# Exercise: setting the electron affinity of Hf2SeS3 (single layer) by changing the strain along the line at right angles to a shortest lattice vector under uniaxial stress

Here the task is to tune the strain along the line at right angles to a shortest lattice vector under uniaxial stress until the electron affinity of Hf2SeS3 (single layer) is 4.718 eV, within 0.004 eV. The runs are done with HSE06@PBE in GPAW 26.7.0. The atomic positions and cell shapes were relaxed with PBE first. You can only run the calculation at the following settings: 0, +0.75, +1.5 and +3 %.

Starting at +3 %, we obtain 4.648 eV.
With +0.75 %, the next run gives 4.710 eV. This is the only direction left, because the first run used the last setting at one end of the range and its value was too low.
The result moved the right way without reaching the target. A run further on, at 0 %, gives 4.731 eV.
No setting reaches the target. The neighbouring settings 0 % and +0.75 % give results on either side of 4.718 eV, but neither is within the tolerance. The closest is +0.75 %, with 4.710 eV. A straight line between the two results reaches 4.718 eV at about +0.46 %.